The question is which biaxial strain in the (110) plane gives GaP (zinc blende) a minimum direct gap of 2.375 eV, to within 0.030 eV, and it is answered by RS-DDH calculations in VASP 6.6.1. Before these calculations, the structures were relaxed with r2SCAN, which is not the method used for the values themselves. Here the available settings are -1, 0, +1 and +2 %, and results exist for no others.

The first run, at 0 %, gives 2.614 eV. The value is above the target, but one run alone does not show the direction, so we try -1 % next and obtain 2.692 eV. Since the last step made things worse, we move to +1 % on the opposite side instead. The result is 2.395 eV. With this result inside the tolerance, the search is finished.

For reference, all of these runs are collected in the following table in the order they were made.

| strain (%) | minimum direct gap (eV) |
|---|---|
| 0 | 2.614 |
| -1 | 2.692 |
| 1 | 2.395 |